The target is a maximum zone-centre phonon frequency without LO shift of 1057.44 cm⁻¹, with a tolerance of 20.00 cm⁻¹. The candidates are 16 crystals of space group P3m1. The maximum zone-centre phonon frequency without LO shift comes from PBE calculations in Quantum ESPRESSO, one crystal at a time. For each candidate, the volume per atom is known from earlier calculations. The values follow.

| candidate | volume per atom (Å³) |
|---|---|
| Ga2SbAs | 26.89 |
| In3SbAsP | 30.67 |
| ScAlN2 | 12.54 |
| Al2InP3 | 22.58 |
| CdHgS2 | 26.57 |
| Cd4SeS3 | 27.05 |
| MgSnAs2 | 28.68 |
| ScBN2 | 10.28 |
| RbKGeF6 | 16.39 |
| LuBiO3 | 14.19 |
| GaAl3N4 | 10.94 |
| MgGeN2 | 12.32 |
| YAlO3 | 12.61 |
| GaBPN | 12.02 |
| MgZn2O3 | 12.30 |
| Hg2TeS | 31.94 |

For crystals of space group P3m1, the maximum zone-centre phonon frequency without LO shift mostly falls as the volume per atom rises. Earlier results show this. The choice of the next candidate follows it. The first run is for MgSnAs2. Its maximum zone-centre phonon frequency without LO shift is 309.08 cm⁻¹. This is too low. A crystal with a smaller volume per atom is next: GaAl3N4, with 10.94 Å³. It gives 796.90 cm⁻¹. Too low. ScBN2 is chosen next for its smaller volume per atom of 10.28 Å³. The result is 1061.20 cm⁻¹. The search ends with this crystal, after three runs. Its result is within the tolerance.